### The search for a given elastic constant C13 among crystals of space group P-4m2

Among 11 crystals of space group P-4m2, one with an elastic constant C13 of 116.0 GPa within 3.0 GPa is sought. Candidates are calculated one after the other with MACE-MPA-0+D3(BJ) using MACE 0.3.16. The following table lists the mean nearest-neighbour distance of the candidates, taken from earlier calculations.

| candidate | mean nearest-neighbour distance (Å) |
|---|---|
| GaIn3As2P2 | 2.53 |
| YScN2 | 2.16 |
| In2CuAgS4 | 2.42 |
| GaIn3Bi2As2 | 2.70 |
| GaIn3Sb2As2 | 2.66 |
| In2SbP | 2.65 |
| GaAlP2 | 2.36 |
| Al2GaInN4 | 1.94 |
| KTiCuN2 | 2.17 |
| YInN2 | 2.22 |
| YAlN2 | 2.02 |

The choice of candidates draws on earlier results for crystals of space group P-4m2, which indicate that a larger mean nearest-neighbour distance mostly goes together with a lower elastic constant C13.

1. The search begins with Al2GaInN4, for which the calculation gives 145.4 GPa.
2. To lower the result, a candidate with a larger mean nearest-neighbour distance is selected, namely YScN2 (2.16 Å). It yields 116.0 GPa.

The deviation from the target lies within the tolerance. This crystal is accordingly the one sought, found after two runs.